### Finding the share of As replaced by P that gives AlAs (zinc blende) a chosen bulk modulus

At which share of As replaced by P does the bulk modulus of AlAs (zinc blende) reach 71.0 GPa, within 0.8 GPa? Calculations with PBE in VASP 6.6.1 answer this. Calculations are available only at the following settings: 0, 25, 50, 75 and 100 %.

We start at 75 % and obtain 78.7 GPa.

The result is too high, but one run says nothing about the direction. A second run at 25 % gives 71.0 GPa. This lies close enough to the target, and we stop here.